## Data for Mo4Te4Se3S (Pm): density against strain along [010] under uniaxial stress

Sought: the strain along [010] under uniaxial stress that gives Mo4Te4Se3S (Pm) a density of 7.17 g/cm³, within 0.01 g/cm³. All runs were made with rev-vdW-DF2 in Quantum ESPRESSO 7.5. No settings other than -2.4, -1.6, -0.8 and 0 % were considered in the calculations.

A first run is made at 0 %. It gives 7.09 g/cm³.

The next run used -1.6 %, which gave 7.16 g/cm³. This setting was chosen on the side indicated by physics, since stretching a crystal usually lowers its density and the preceding value was too low. The deviation from the target is within the tolerance. The search was therefore closed.